For 9 crystals that contain oxygen, the band gap is computed one by one with PBE+D3(BJ) using GPAW 26.7.0, until a value of 0.76 eV within 0.10 eV is found. Values of the volume per atom are available for all candidates from earlier calculations. They are set out in the following table.

```json
[
  {"candidate": "SiGe3C2O4 (C2)", "volume per atom (Å³)": 11.9},
  {"candidate": "LaAlO3 (cubic perovskite)", "volume per atom (Å³)": 10.9},
  {"candidate": "ZrPbBr2O2 (P4mm)", "volume per atom (Å³)": 20.4},
  {"candidate": "InBrO (Pmmn)", "volume per atom (Å³)": 21.6},
  {"candidate": "Sr2Li2Mg2O5 (P-3m1)", "volume per atom (Å³)": 11.7},
  {"candidate": "WMoO4 (Cm)", "volume per atom (Å³)": 11.4},
  {"candidate": "Cd4SiSnO8 (F-43m)", "volume per atom (Å³)": 13.0},
  {"candidate": "ZnCdC2O6 (R-3)", "volume per atom (Å³)": 10.6},
  {"candidate": "Bi2Se2O (P4/nmm)", "volume per atom (Å³)": 23.8}
]
```

Among crystals that contain oxygen, those with a larger volume per atom have mostly been found to have a smaller band gap. The choice is guided accordingly.

For ZrPbBr2O2, the first candidate, a band gap of 1.86 eV is calculated. Since the result is too high, a larger volume per atom is required. The candidate Bi2Se2O (23.8 Å³) gives 0.74 eV. This is the crystal that was sought, and the search ends after two runs.